Among 10 crystals of three elements, one is sought with a mean nearest-neighbour distance of 2.3337 Å, within 0.0300 Å. Since each mean nearest-neighbour distance must be calculated with MACE-MPA-0 in MACE 0.3.16, the candidates are taken one by one. For all candidates, the mean atomic mass is known in advance:

| candidate | structure | mean atomic mass (u) |
|---|---|---|
| LiMnF3 | P6_322 | 24 |
| SiGeC | P3m1 | 38 |
| RuWGe2 | Heusler | 108 |
| Ta3VS10 | Pmm2 | 65 |
| HfMo3N4 | I4/mmm | 65 |
| GaInO3 | R-3 | 47 |
| PbTiO3 | Imma | 61 |
| NiIrSi | Amm2 | 93 |
| LiGa2Pd | Heusler | 63 |
| LuYO3 | I4/mcm | 62 |

Since earlier results for crystals of three elements show that a higher mean atomic mass mostly comes with a larger mean nearest-neighbour distance, the candidates are chosen with this in mind. For SiGeC, taken first, the result is 2.0175 Å. Too low. We move to a higher mean atomic mass and take HfMo3N4, whose mean atomic mass is 65 u. The result is 2.2020 Å. According to a straight line through the last two points, the target lies at a mean atomic mass of about 84 u. The remaining candidate closest to this is NiIrSi (93 u), giving 2.3363 Å. This crystal is therefore the one that was sought, and the search ends here.